I searched for the biaxial strain in the (10-10) plane that gives Si5Ge2SnC4 (P3m1) a volume per atom of 14.6 Å³, accepting a deviation of 0.1 Å³. All runs used PBE with VASP. Please keep in mind that only -1.5, 0, +1.5 and +3 % can be computed. Intermediate settings are not accessible.

At -1.5 %, the calculation gives 14.3 Å³. At this point the result is too low. It is known that stretching a crystal usually gives it more volume, so the search moves to +1.5 %. This gives 15.0 Å³.

Linearly, the target would be reached at about -0.2 %. The nearest setting available is 0 %, and it yields 14.6 Å³. At 0 %, the result of 14.6 Å³ meets the target of 14.6 Å³. This took three runs.